## Share of Ti replaced by Hf as a handle on the mean nearest-neighbour distance of TiO2 (P4_2/mnm)

In this exercise, the share of Ti replaced by Hf is varied until the mean nearest-neighbour distance of TiO2 (P4_2/mnm) lies within 0.006 Å of 1.940 Å. The mean nearest-neighbour distance is calculated with PBEsol in the unnamed plane-wave code. Runs can only be set up at the following settings: 0, 25, 50, 75 and 100 %.

At 75 %, the first run gives 2.010 Å. Next, to find out which way to move from a value that is too high, we run at 50 %: 1.964 Å.

Since the last step did not go far enough, we continue to 0 % and get 1.942 Å. The target of 1.940 Å is now met within the tolerance, and the search is complete.